The aim is to find the biaxial strain in the (100) plane that brings the in-plane stress of Sc2Al3GaN6 (Cm) to -10.77 GPa, with a tolerance of 1.00 GPa. Runs were done with PBE in VASP 6.6.1. Apart from -2, -1, +1 and +2 %, no settings are accessible to the runs.

At -1 %, a value of -5.30 GPa is obtained. The value so far is too high. Since more stretching needs more tensile stress, the next run uses -2 %, which gives -10.96 GPa. The result is close enough to the target of -10.77 GPa, and two runs were needed in total.